Our task is to find, among 11 crystals that contain niobium, a crystal with a density of states near the Fermi level of 0.58 states/eV per atom, within 0.01 states/eV per atom. Each candidate gets its own LDA calculation in SIESTA 5.4.2. Before these calculations, we relax the crystal structures with a different method, r2SCAN.

Here is the mean atomic mass for all the candidates, known before we begin:

| candidate | structure | mean atomic mass (u) |
|---|---|---|
| Zr2NbSiC4 | P3m1 | 43.9 |
| Zr3NbSi4 | Pmmm | 59.9 |
| TaNbMo4 | Cmmm | 109.6 |
| Zr3HfNbN5 | Imm2 | 61.5 |
| Sr2NbPbO6 | P4/mmm | 57.1 |
| ZrNbPt2 | Amm2 | 143.6 |
| Nb4AlSiN2 | P-6m2 | 56.8 |
| Sr2NbSnO6 | P4/mmm | 48.3 |
| TiNb2CN2 | I4/mmm | 45.6 |
| Nb2Cd3Sb4 | P-43m | 112.2 |
| HfNb2CrC4 | R3m | 58.0 |

Among crystals that contain niobium, a higher mean atomic mass mostly goes with a higher density of states near the Fermi level, judging by earlier results. That guides our choice here.

First up is TiNb2CN2. It comes out at 0.35 states/eV per atom. Too low. We move to a higher mean atomic mass and take TaNbMo4, whose mean atomic mass is 109.6 u. It gives 0.45 states/eV per atom. The result is below the target, so we go for a higher mean atomic mass. With ZrNbPt2, at 143.6 u, we get 0.58 states/eV per atom. This crystal meets 0.58 states/eV per atom, and we need to look no further.